We look for an electron affinity of 3.874 eV, to within 0.100 eV, among 14 films that contain selenium, calculating the candidates one by one with HSE06@PBE in GPAW. The geometries were not relaxed in this step, but earlier with r2SCAN. Earlier calculations provide the band gap of every candidate. We collect them in the following table.

| candidate | crystal structure | film | band gap (eV) |
|---|---|---|---|
| PtSnSe(001) | P2_13 | 9.5 Å | 0.9 |
| KSeCN(010) | Pbcm | 10.0 Å | 4.6 |
| Mg3HgSe2S2(11-20) | P3m1 | 8.3 Å | 3.0 |
| GeSnTeSe(11-20) | R3m | 10.5 Å | 0.9 |
| ZrSeS(110) | Imma | 10.7 Å | 1.6 |
| ZnIn2Se4(101) | I-42m | 15.3 Å | 1.8 |
| BaSe(110) | rock salt | 11.6 Å | 2.4 |
| Ca3SeS2(11-20) | P-6m2 | 10.0 Å | 3.0 |
| GaInAg2Se4(100) | I-4 | 6.0 Å | 1.5 |
| Tl3AsSe2S(010) | Cm | 14.4 Å | 1.6 |
| HgSe(10-10) | P3_121 | 6.2 Å | 1.7 |
| Sr2SeS(110) | P4/mmm | 9.3 Å | 3.5 |
| Cd3TeSeS(100) | Imm2 | 6.5 Å | 2.0 |
| BaSe2(010) | C2/c | 12.0 Å | 1.6 |

Earlier results for films that contain selenium show that those with a larger band gap mostly have a smaller electron affinity, and we use this to guide the choice. Starting with KSeCN(010), we get 1.616 eV. Since this falls short, the next candidate should have a smaller band gap. We take BaSe(110), with 2.4 eV, and get 1.982 eV. The result is below the target, so we pick a crystal with a smaller band gap. PtSnSe(001), at 0.9 eV, gives 4.627 eV. From the last two results, a straight line reaches the target at a band gap of about 1.3 eV. We take GaInAg2Se4(100) (1.5 eV), the nearest remaining candidate, and get 4.640 eV. GaInAg2Se4(100) takes us further from the target, which the rule of thumb does not predict. The band gap alone does not decide the outcome, so the search goes on. To bring the result down, we choose Cd3TeSeS(100), whose band gap is larger at 2.0 eV. The calculation gives 3.886 eV. This crystal meets the target of 3.874 eV within the tolerance, which ends the search after five runs.